# Finding the strain along a shortest lattice vector under uniaxial stress that gives CdF2 (single layer) a target mean nearest-neighbour distance

The goal is the strain along a shortest lattice vector under uniaxial stress that brings the mean nearest-neighbour distance of CdF2 (single layer) to 2.2370 Å, within 0.0009 Å. We calculate with r2SCAN in VASP. For this question, the data set offers runs at 0, +0.8, +1.6 and +3.2 % and nowhere else.

A first run at 0 % returns 2.2560 Å.

A value that is too high at the outermost setting leaves only one direction open. The search therefore tries +0.8 % next and obtains 2.2520 Å.

A straight line through the two latest runs hits the target at roughly +3.80 %. At +3.2 %, the nearest available setting, the result is 2.2375 Å.

This value falls within the tolerance of the target, so the search ends here after three runs.